It was to be determined at which biaxial strain in the (001) plane the band gap of InHF2 (P4/mmm) comes to 0.97 eV within 0.01 eV. Calculations were performed with GPAW at the PBEsol+D3(BJ) level. Calculations can be performed only at the following settings: -2.4, -1.6, -0.8 and 0 %.

A first calculation was made at 0 %, yielding 0.92 eV. A value below the target was obtained in the first run, which used a setting at one end of the range. The search is therefore continued on the one remaining side, with -1.6 %. The result is 1.03 eV. According to a straight line through the last two runs, the target lies at about -0.73 %. The closest setting available, -0.8 %, gave 0.97 eV. The target of 0.97 eV is thus met within the tolerance, and the search is ended after three runs.